The task is to find the biaxial strain in the (110) plane at which ScSb (rock salt) has a maximum zone-centre phonon frequency without LO shift of 195.27 cm⁻¹. A deviation of 0.20 cm⁻¹ is allowed. Each run uses MACE-MPA-0 in MACE. The calculations can be done only at -1, -0.5, 0, +0.5 and +1 %.

A first run at 0 % gives 195.76 cm⁻¹. The value is too high. To find the direction, we try -0.5 %. This gives 202.26 cm⁻¹. The result drifted from the target. So we turn around and run at +0.5 %. It gives 195.19 cm⁻¹. The result agrees with 195.27 cm⁻¹ within the tolerance. The search ends after three runs. To hit exactly 195.27 cm⁻¹, the setting would be about +0.430 %. This follows from interpolation between the runs.

The table below lists all runs described above, in the order in which they were made.

```
strain (%)  max. phonon at Γ, no LO shift (cm⁻¹)
0                                         195.76
-0.5                                      202.26
0.5                                       195.19
```